In this exercise, we look for the biaxial strain in its plane at which BSb (single layer) has a minimum direct gap of 0.69 eV, to within 0.01 eV. The calculations use HSE06 in the unnamed code. The crystal structures had been relaxed with PBE before these calculations. Keep in mind that runs exist for 0, +1.2, +2.4 and +3.6 % only.

The first run, at 0 %, gives 0.55 eV. Our first run sat at the end of the range of settings, and its value came out too low. Only settings on one side remain, so we try +2.4 % next, which gives 0.65 eV.

The linear estimate from the last two runs is about +3.4 %. Of the available settings, +3.6 % is nearest. It gives 0.69 eV. The result is within the tolerance, and the search is finished after three runs.